The band gap of films that contain bismuth: locating a crystal with a wanted value

Among 13 films that contain bismuth, the one with a band gap of 3.062 eV is to be found, to within 0.100 eV. The candidates are calculated one at a time in the unnamed code with r2SCAN. Earlier calculations have provided the mean nearest-neighbour distance of all candidates. They are collected in the following table.

```
candidate         crystal structure    film  mean nearest-neighbour distance (Å)
BiVO4(100)                 I4_1/amd   3.7 Å                                1.794
Hf4BiAsP2(11-20)              P-6m2   7.5 Å                                2.570
Bi2SeO6(110)                   Ccce  10.7 Å                                1.887
LaBiO4(001)                    C2/c   6.2 Å                                2.133
BiSb2I2Br(100)                 P2_1   8.7 Å                                2.820
Bi2TeO2(101)                 I4/mmm   3.8 Å                                2.303
ThBiSe(101)                  P4/nmm  11.6 Å                                3.043
CuBiTeO(100)                 P4/nmm   8.0 Å                                2.323
InBiSbAs(11-20)                 R3m   6.2 Å                                2.813
NbBiO4(110)                  Cmc2_1  11.3 Å                                1.976
AlInBiAs(11-20)                 R3m  15.6 Å                                2.568
Sc2BiP(11-20)              P6_3/mmc   9.4 Å                                2.675
Zr6GeBi2(10-10)               P-62m  13.2 Å                                2.848
```

Among films that contain bismuth, a larger mean nearest-neighbour distance has mostly been found together with a smaller band gap in earlier results. The search is guided by this rule. The calculation is first made for InBiSbAs(11-20), giving 0.000 eV. A smaller mean nearest-neighbour distance should bring the value up, so Bi2SeO6(110) is chosen, with 1.887 Å. Its result is 3.210 eV. A linear estimate from the last two results gives a mean nearest-neighbour distance of about 1.930 Å for the target. Among those left, NbBiO4(110) is nearest with 1.976 Å. It gives 3.048 eV. Since the result is close enough to the target, 3.062 eV, this crystal is taken as the answer.